**Setting the mean nearest-neighbour distance of Ti4Pd3PtSi8 (Pm) through the shear strain between [010] and [001]**

To find the shear strain between [010] and [001] for which the mean nearest-neighbour distance of Ti4Pd3PtSi8 (Pm) is 2.456 Å (within 0.001 Å), I ran a series of PET-MAD-S 1.6 calculations in UPET 0.3.1. Only 0, +1.2, +2.4 and +3.6 % can be used as settings.

I started at 0 %, which gives 2.463 Å. First run: an extreme setting, and the value is too high. There is nothing further out in that direction, so the search moves the other way. +1.2 % gives 2.460 Å. Drawing a straight line through the two most recent results puts the target at roughly +2.8 %. The nearest setting I can use is +2.4 %. It gives 2.456 Å. The value is within the tolerance, so the search was complete after three runs.